# Finding a target band gap among crystals of space group Cm

Among 12 crystals of space group Cm, one with a band gap of 1.54 eV, within 0.06 eV, was sought. Each candidate was calculated in turn with HSE06@PBE in GPAW. Before these calculations, all structures were relaxed with PBEsol. Known values of mean atomic mass for the candidates are listed below.

```
candidate     mean atomic mass (u)
Al5In2SbAsP5                  51.2
ZnCd4Se5                      91.0
Al3B3PN5                      17.9
MgZn2Cd2O5                    46.0
Zn2Cd2SeS3                    66.3
Si2Ge3Sn                      65.5
AlIn3AsP3                     67.4
Pb4TeSe2S                    143.3
CdPb4SeS4                    114.8
ZrHfGe2O8                     45.2
Al6Sb3As2P                    59.0
AlGa3P4                       45.0
```

The choice of the next candidate was guided by earlier results for crystals of space group Cm: in these, a higher mean atomic mass was mostly found together with a smaller band gap.

1. The first calculation, for Al6Sb3As2P, gave a band gap of 1.09 eV.
2. The result was below the target, and the next candidate was chosen with a lower mean atomic mass. This was MgZn2Cd2O5 (46.0 u), which gave 2.01 eV.
3. A linear estimate from the last two results placed the target near a mean atomic mass of 52.6 u. The closest remaining candidate was Al5In2SbAsP5, at 51.2 u, which gave 1.56 eV.

The search ended here, since this crystal was the one being looked for.